### Dependence of the ionisation energy of MnBr2 (single layer) on biaxial strain in its plane

The aim is to find the biaxial strain in its plane at which MnBr2 (single layer) has an ionisation energy of 6.081 eV within 0.004 eV, using PBE calculations in the unnamed plane-wave code. Runs are available only at 0, +0.5, +1 and +1.5 %.

The first run, at 0 %, gives 6.020 eV.
A run at one limit of the range gave a value that is too low. The search can only move inward from there. Next comes +0.5 %, with a result of 6.050 eV.
From the last two runs, a straight line places the target at roughly +1.02 %, so the nearest available setting, +1 %, is run next and gives 6.079 eV.
The result matches the target of 6.081 eV within the tolerance, so the search stops after three runs.

The runs described above are summarized below in chronological order.

```json
[
  {"strain (%)": 0, "ionisation energy (eV)": 6.020},
  {"strain (%)": 0.5, "ionisation energy (eV)": 6.050},
  {"strain (%)": 1, "ionisation energy (eV)": 6.079}
]
```